This part of the data set records a search for the biaxial strain in the (0001) plane that brings the effective hole mass of WMoSe4 (P-6m2) to 0.86 mₑ, to within 0.01 mₑ, using calculations with rev-vdW-DF2 in CP2K. The settings available for runs are -1.2, 0, +1.2 and +2.4 %, and each run uses exactly one of them.

The search begins at +2.4 %, where the result is 0.81 mₑ. The search began at one end of the settings, where the result turned out too low. Only one direction was left open after that, and the following run, at 0 %, gave 0.93 mₑ. Drawing a straight line through the two most recent results puts the target at about +1.4 %. The closest setting that can be used is +1.2 %, which gives 0.86 mₑ. As this lies within the tolerance of the target, the search ended at this point.